The aim is the thickness of a film with (11-20) faces at which YH2Cl (P6/mmm) has a minimum direct gap of 0.713 eV (tolerance 0.090 eV). Runs were done with PBEsol in VASP 6.6.1. The setting can only take the values 3.8, 7.6, 11.4 and 15.2 Å.

At 11.4 Å the result is 1.032 eV.

Above the target, and one run cannot tell which way to move. At 15.2 Å: 0.717 eV. That is close enough to 0.713 eV to be within the tolerance, so no further runs are needed.